The Drude plasma energy of Cu (fcc) should come to 9.099 eV, within 0.008 eV. I searched for the biaxial strain in the (001) plane that does this, using PBEsol in Elk 10.4.9. We can only run it at -1.6, -0.8, 0, +0.8 and +1.6 %.

I began with a run at 0 %. It came out at 9.083 eV. The value was too low. With one point I didn't know the direction, so I tried +0.8 %. That gave 9.069 eV. A straight line through the two latest results hits the target near -0.91 %. The nearest setting is -0.8 %, and there the result was 9.124 eV. I could not reach 9.099 eV. The neighbouring settings -0.8 % and 0 % bracket it, but both results are outside the tolerance. 0 % is closest, with 9.083 eV. A straight line between them crosses the target near -0.31 %.